This search looks for the thickness of a film with (110) faces that gives AlRh (CsCl type) a density of states near the Fermi level of 0.33 states/eV per atom, within 0.01 states/eV per atom. Each run is a calculation with PBEsol in SIESTA. Before these calculations, the structures had already been relaxed with PBE. The calculations could be run only at 4.2, 8.5, 12.7 and 17 Å.

The first run, at 8.5 Å, gives 0.42 states/eV per atom. So far the value is too high. To learn which way to move, we also run at 4.2 Å. That gives 0.58 states/eV per atom. The change went the wrong way. The next run reverses course to 17 Å. It returns 0.31 states/eV per atom. The target lies between the results at 8.5 Å and 17 Å. So the next run is at 12.7 Å, between the two. It gives 0.33 states/eV per atom. That is within the tolerance, so the search ends here.